**Biaxial strain in the (001) plane as a means of setting the strain normal to the plane of NaInO (P4/mmm)**

At what biaxial strain in the (001) plane does the strain normal to the plane of NaInO (P4/mmm) reach 0.26 %, within 0.03 %? We answer this with PBE calculations in Quantum ESPRESSO 7.5. Runs are limited to -1.5, -0.75, +0.75 and +1.5 %, and no intermediate settings are available.

A first calculation is made at +1.5 % and gives -0.27 %. So far the value is too low. It is known that a crystal that is stretched in a plane usually gets thinner across it. The search therefore moves to -0.75 %, which gives 0.12 %. A straight line through the last two runs reaches the target at about -1.56 %. The nearest available setting is -1.5 %, which gives 0.27 %. This lies within the tolerance, and the search is complete after three runs in total.

The following table collects all of these runs in the sequence in which they were performed.

| strain (%) | normal strain (%) |
|---|---|
| 1.5 | -0.27 |
| -0.75 | 0.12 |
| -1.5 | 0.27 |